This section determines the biaxial strain in the (001) plane at which the in-plane stress of Ni7PtSiGe7 (Cm) equals −1.271 GPa to within 0.100 GPa, using SevenNet-0 calculations in SevenNet. Runs can be performed at -1.6, -0.8, +0.8 and +1.6 % and at no other settings.

The first run, at +0.8 %, gives 0.696 GPa. The current value is too high. It is known that more stretching needs more tensile stress. The search therefore moves to −1.6 %, which yields −1.223 GPa. Since this is within the tolerance, the search terminates here, having required two runs.